**Searching crystals of four elements for a specified effective hole mass**

The task is to find which of 11 crystals of four elements has an effective hole mass of 0.61 mₑ, within 0.04 mₑ. The effective hole mass is calculated for one candidate at a time with LDA in the unnamed plane-wave code.

For each candidate, the band gap from earlier calculations is given in the following table.

| candidate | structure | band gap (eV) |
|---|---|---|
| Y2ScInN4 | R-3m | 0.72 |
| Al6Sb3As2P | P3m1 | 0.40 |
| MgZn3Be2Se6 | P31m | 2.06 |
| ThHfSi2O8 | I-4m2 | 4.68 |
| SrTiSeO2 | Pmm2 | 1.09 |
| LiBiSO | P4/nmm | 1.49 |
| BaHf2PbO6 | I4mm | 3.42 |
| YBiTeO2 | I4mm | 0.91 |
| BaCaHf2O6 | P4mm | 3.41 |
| LuYAl2O6 | I-42m | 3.72 |
| Sc2AlInN4 | Pmmm | 0.72 |

Among crystals of four elements, a larger band gap has in earlier results mostly gone with a larger effective hole mass, and the choice is made accordingly.

BaCaHf2O6 is calculated first. Its effective hole mass is 1.66 mₑ. With the value too high, the next choice is Al6Sb3As2P, whose band gap of 0.40 eV is smaller. The calculation gives 0.26 mₑ. From the last two results, a linear estimate locates the target at a band gap of about 1.15 eV. SrTiSeO2, at 1.09 eV, is the closest candidate left and gives 0.31 mₑ. With the value too low, the next choice is MgZn3Be2Se6, whose band gap of 2.06 eV is larger. The calculation gives 0.36 mₑ. The search ends without a match. Given the results so far and the rule that guided the search, the wanted crystal should have a band gap between 2.06 eV and 3.41 eV, yet none of the untried candidates falls in that interval. The closest result was that of MgZn3Be2Se6, at 0.36 mₑ.